Using GPAW with PBEsol, I went through 12 crystals that contain calcium one at a time to find one with a lattice thermal conductivity at 300 K of 26.8 W/(m K), within 1.0 W/(m K).

From earlier calculations, the transverse speed of sound of each candidate is already known:

```
candidate  structure  transverse speed of sound (km/s)
Ca3AsCl3       Pm-3m                               3.2
Ca2PCl          R-3m                               3.1
CaCd2As2       P-3m1                               2.3
CaO        rock salt                               4.8
Ca3PCl3        Pm-3m                               3.5
Ca2MgTe3       P-3m1                               2.4
CaS        rock salt                               4.0
CaCd2P2        P-3m1                               2.8
CaMg2P2        P-3m1                               4.3
CaMgS2        P4/mmm                               4.2
CaSe       rock salt                               3.0
CaTe       rock salt                               2.4
```

Past results on crystals that contain calcium point one way. A higher transverse speed of sound usually comes with a higher lattice thermal conductivity at 300 K, and that helps decide what to try. Starting with CaMgS2, the calculated lattice thermal conductivity at 300 K is 5.5 W/(m K). The result is below the target, so the next candidate should have a higher transverse speed of sound. CaO has 4.8 km/s and comes out at 26.7 W/(m K). That matches the target of 26.8 W/(m K), and the search is done after two runs.